**Which pressure brings TiC (rock salt) to the desired volume per atom**

For TiC (rock salt), the aim was to find the pressure at which the volume per atom reaches 9.634 Å³, to within 0.010 Å³. The calculations were made with PBEsol in Quantum ESPRESSO 7.5. Please keep in mind that the runs are restricted to 0, 2.5, 5 and 7.5 GPa.

At 0 GPa, the first calculation gave 9.887 Å³. It is known that pressure lowers the volume per atom. As the value was too high, the next run used 2.5 GPa, and the result was 9.797 Å³. A linear estimate from the last two runs places the target at about 7.0 GPa. I ran the nearest available setting, 7.5 GPa, and obtained 9.628 Å³. With this result the target is met within the tolerance, after three runs.